Picking a crystal by defect formation energy among point defects in crystals that contain antimony

Using VASP 6.6.1 with PBEsol, candidates from 12 point defects in crystals that contain antimony are calculated one by one until the defect formation energy matches 2.04 eV within 0.08 eV.

For each candidate, the maximum shift of a host atom was obtained in earlier calculations. The values are collected here.

| candidate | crystal structure | defect | max. shift of a host atom (Å) |
|---|---|---|---|
| Li3Sb | Fm-3m | Li vacancy (next to 8 Li), cell of 31 atoms | 0.15 |
| LuScNi2Sb2 | R3m | Ni vacancy (next to 3 Lu, 4 Sb and 1 Sc), cell of 23 atoms | 0.15 |
| Ge2Sb4Te5Se3 | – | Te vacancy (site 1 of 5), sheet, cell of 27 atoms | 0.26 |
| Al5SbAs3P | Cm | Al interstitial, cell of 31 atoms | 0.20 |
| Mg3Sb2 | P-3m1 | Mg vacancy (7-fold site), cell of 29 atoms | 0.26 |
| Sb3AsSe3 | R3m | Se-on-Sb antisite, cell of 28 atoms | 0.25 |
| GeSb2Te4 | R-3m | Sb vacancy, cell of 27 atoms | 0.24 |
| PtSb2 | Pa-3 | Sb vacancy, cell of 23 atoms | 0.36 |
| GaIn2Sb3 | P3m1 | Ga vacancy, cell of 23 atoms | 0.91 |
| Al4Sb2AsP | Cm | Sb-on-P antisite, cell of 32 atoms | 0.24 |
| InBi2SbTe6 | – | Sb-on-Bi antisite (site 1 of 2), sheet, cell of 20 atoms | 0.08 |
| Mg14SiSb | P-6m2 | N interstitial, cell of 33 atoms | 0.14 |

Among point defects in crystals that contain antimony, earlier results show that a larger maximum shift of a host atom mostly goes with a higher defect formation energy. We use this to choose the next candidate. Starting with the N interstitial in Mg14SiSb, the result is -1.66 eV. The result is too low, so the search moves to a larger maximum shift of a host atom. For the Ga vacancy in GaIn2Sb3, with 0.91 Å, the value is 1.99 eV. Here the search ends, since this is the crystal we wanted.